Calculations with MEAM in LAMMPS 22 Jul 2025 were made, one candidate at a time, to find which of 13 films with (001) faces that contain aluminium reached a surface energy of 0.710 J/m², within 0.040 J/m².

Earlier calculations had provided the mean nearest-neighbour distance for every candidate. These values are given in the following table.

| candidate | crystal structure | film | mean nearest-neighbour distance (Å) |
|---|---|---|---|
| MgAl(001) | Fd-3m | 6.4 Å | 2.907 |
| AlN(001) | rock salt | 18.2 Å | 2.044 |
| Al6Co(001) | C2/m | 19.0 Å | 2.623 |
| Al2Ni(001) | Immm | 4.0 Å | 2.582 |
| Al(001) | fcc | 6.0 Å | 2.860 |
| AlPd8(001) | I4/mmm | 5.8 Å | 2.667 |
| AlCo(001) | P2_13 | 11.4 Å | 2.341 |
| Al2CoNi(001) | P2_1 | 4.6 Å | 2.294 |
| Al4Ni3(001) | C2/m | 4.6 Å | 2.397 |
| Al3Fe4(001) | I4/mmm | 9.8 Å | 2.496 |
| AlPt(001) | P2_13 | 7.4 Å | 2.465 |
| Al4Co3(001) | C2/m | 13.5 Å | 2.368 |
| MgAl4(001) | C2/m | 12.5 Å | 2.849 |

In selecting candidates, I relied on the trend found earlier for films with (001) faces that contain aluminium: those with a larger mean nearest-neighbour distance mostly showed a lower surface energy.

The calculation for Al3Fe4(001), the first candidate, gave 1.361 J/m².

The value exceeded the target, and MgAl(001), whose mean nearest-neighbour distance of 2.907 Å was larger, was calculated next. It gave 0.717 J/m².

This crystal therefore matched the target of 0.710 J/m², and the search was complete after two runs.